### The surface energy of films that contain molybdenum: a search for a given value

To identify which of 11 films that contain molybdenum reaches a surface energy of 2.205 J/m² within 0.050 J/m², the surface energy is calculated candidate by candidate with PBE as implemented in CP2K. The mean nearest-neighbour distance of each candidate, known from earlier calculations, is listed in the following table.

```
candidate       crystal structure    film  mean nearest-neighbour distance (Å)
Pt2Mo(001)                   Immm   4.2 Å                                 2.77
WMo2(010)                    Fmmm  11.2 Å                                 2.68
NbMo5(010)                   Cmmm   4.5 Å                                 2.57
WMo(010)                     Imma   8.9 Å                                 2.68
CaMoO4(001)                I4_1/a   5.8 Å                                 1.88
MoC(10-10)              NiAs type  10.0 Å                                 2.15
MoGe2(100)                   Pnma   9.5 Å                                 2.61
W3Mo2Si10(010)               Fmmm   7.9 Å                                 2.55
Ni2Mo(001)                   Immm  11.4 Å                                 2.54
TiMo(010)                    Cmmm   4.7 Å                                 2.64
TiMoN2(10-10)               P-3m1   9.8 Å                                 2.09
```

Earlier results indicate that, within films that contain molybdenum, the surface energy mostly rises with the mean nearest-neighbour distance: those with a larger mean nearest-neighbour distance have a higher surface energy. The search was directed on this basis.

The first candidate is WMo2(010), for which a surface energy of 2.942 J/m² is obtained. To lower the result, a crystal with a smaller mean nearest-neighbour distance is selected: Ni2Mo(001) (2.54 Å). Its calculation yields 2.559 J/m². The value is too high, and MoC(10-10), having a smaller mean nearest-neighbour distance of 2.15 Å, is therefore examined. It gives 2.202 J/m². This crystal is therefore the one that was sought, and the search was concluded after three runs.